How the biaxial strain in its plane can bring TiSn2S6 (single layer) to a wanted band gap

Using VASP with LDA, runs at several settings were made to find the biaxial strain in its plane at which the band gap of TiSn2S6 (single layer) is 0.427 eV, within 0.005 eV. Only the settings -1.5, -0.75, 0, +0.75 and +1.5 % were available for the runs.

At 0 %, the first calculation gives 0.447 eV. This is too high, and one run alone does not show which way to go, so a second run was made at +1.5 %, which gives 0.493 eV. The last two runs give a straight line that meets the target at roughly -0.65 %, and the run at the closest available setting, -0.75 %, gives 0.425 eV. Since this result lies within the tolerance, the search was complete after three runs.

To give a complete picture, the runs are set out below in the same order in which they were made.

<table>
<tr><th>strain (%)</th><th>band gap (eV)</th></tr>
<tr><td>0</td><td>0.447</td></tr>
<tr><td>1.5</td><td>0.493</td></tr>
<tr><td>-0.75</td><td>0.425</td></tr>
</table>